Target: a minimum direct gap of 2.432 eV for MgTaNbO6 (P4_2nm), within 0.007 eV. Setting varied: biaxial strain in the (001) plane. Each run is calculated with PBEsol in VASP 6.6.1. Calculations can be performed at 0, +0.75, +1.5 and +2.25 % only.

At 0 %, the first run yields 2.552 eV. With the first run at an end of the range and its value too high, only one direction is left to explore. The workflow continues with +1.5 %: 2.455 eV. Not far enough yet, so the search continues in the same direction to +2.25 %, which gives 2.418 eV. Between +1.5 % and +2.25 % the result passes the target of 2.432 eV, but both values stay outside the tolerance and no further setting is available. The best result is 2.418 eV, at +2.25 %. A straight line through the two results reaches the target at about +1.97 %.